Effect of pressure on the mean nearest-neighbour distance of Al2NiCuRu2 (P4mm), with a target value in view

The aim is to find the pressure at which Al2NiCuRu2 (P4mm) has a mean nearest-neighbour distance of 2.44 Å, to within 0.01 Å. I use PET-OMAD-S in UPET. The settings I can compute are limited to 0, 5, 10 and 20 GPa.

I start at 5 GPa and obtain 2.50 Å. My current result is too high, and pressure usually brings the atoms closer together. I therefore chose 20 GPa and obtained 2.44 Å. That is within the tolerance, so the search ends here.